### Selection from films with (110) faces by electron affinity

A crystal with an electron affinity of 2.7 eV, within 0.2 eV, was sought among 16 films with (110) faces. The electron affinity was calculated for one candidate after another with r2SCAN in VASP 6.6.1. Structural relaxation had been carried out beforehand with PBE. For each candidate the band gap was known beforehand from earlier calculations, as shown in the following table.

| candidate | crystal structure | film | band gap (eV) |
|---|---|---|---|
| YScN2(110) | P4/mmm | 11.8 Å | 0.5 |
| NaAgSe(110) | – | 10 Å, Ag at the surface | 0.9 |
| Si(110) | diamond | 5.8 Å, H-capped | 1.7 |
| SiCO4(110) | C222_1 | 4.5 Å | 7.1 |
| KBH4(110) | F-43m | 7.1 Å | 5.8 |
| PbTe(110) | rock salt | 13.9 Å | 1.1 |
| GaN(110) | zinc blende | 8.0 Å | 1.7 |
| GeSiC2(110) | I-42d | 11.1 Å, H-capped | 2.4 |
| PtSnSe4(110) | Imma | 8.2 Å | 0.5 |
| MgO(110) | – | 10 Å, Mg at the surface | 2.6 |
| TiSnS4(110) | Imma | 7.6 Å | 0.8 |
| Rb2BrCl(110) | P4/mmm | 5.8 Å | 4.7 |
| SnSiO4(110) | I4_1/amd | 11.6 Å | 2.3 |
| GaP(110) | zinc blende | 11.7 Å | 1.5 |
| ZnGeAs2(110) | I-42d | 10.2 Å | 0.6 |
| SiC(110) | zinc blende | 12.4 Å, H-capped | 2.2 |

For films with (110) faces, a larger band gap has been found in earlier results to go mostly with a smaller electron affinity. The choice was guided by this.

First, Rb2BrCl(110) was calculated, with a result of 1.0 eV. To bring the result up, MgO(110) was taken next, as its band gap of 2.6 eV is smaller. It gave 2.3 eV. From a straight line through the last two results, a band gap of about 2.0 eV would be needed. SiC(110), with 2.2 eV, is the closest of those left and gave 3.1 eV. A linear estimate from the last two results places the target at a band gap of about 2.4 eV. The nearest remaining candidate is GeSiC2(110), at 2.4 eV, which gave 2.6 eV. This lies within the tolerance, and the search was stopped after four runs, with this crystal as the result.